The question is at which share of O replaced by S the lattice parameter a of CdO (rock salt) reaches 5.1292 Å, within 0.0400 Å. I answered it with r2SCAN calculations in the unnamed plane-wave code. Only the following settings are available for the runs: 0, 25, 50, 75 and 100 %.

I started at 100 %, which gives 5.4535 Å. Too high on the first try, and that try was already at one end of the range. So the remaining candidates all lie on one side, and the next run uses 50 %, giving 5.1195 Å. That meets the target within the tolerance, and the search ends here. Between the runs, 5.1292 Å itself would be hit at around 51.5 %.